We have 10 crystals of space group Pmmm and want one with a minimum direct gap of 2.336 eV, allowing 0.050 eV. Calculations with PBE in SIESTA are made for one candidate at a time.

We start from values of formation energy that were already calculated for every candidate:

```
candidate,formation energy (eV/atom)
SiGe2SnO8,-1.7231
W3MoO12,-2.1451
CsNaCd8P6,-0.1580
Ba2Hf2SO5,-3.0723
SiGeSn2O8,-1.6086
Sc3AlN4,-1.8824
Zr2SiGeO8,-2.5637
HfSi2SnO8,-2.3475
Sc3GaN4,-1.6132
Hf2SiGeO8,-2.6205
```

Earlier results for crystals of space group Pmmm show that those with a higher formation energy mostly have a smaller minimum direct gap. We use this to guide the choice.

First we calculate SiGeSn2O8 and find 0.876 eV. We fall short of the target, so the next candidate is Ba2Hf2SO5, with a lower formation energy of -3.0723 eV/atom. Its result is 2.348 eV. This is the crystal we were looking for, and the search ends here after two runs.